For Li2TaNbO6 (Fm-3m), we search for the pressure that gives a density of 5.354 g/cm³, within 0.010 g/cm³, using r2SCAN as implemented in VASP. We compute this quantity only at 0, 2.5, 5, 7.5 and 10 GPa.

Starting at 0 GPa, we obtain a value of 5.238 g/cm³. Because pressure raises the density and the present value is too low, we choose 5 GPa as the next setting. It gives 5.359 g/cm³. This run satisfies the tolerance and completes the search.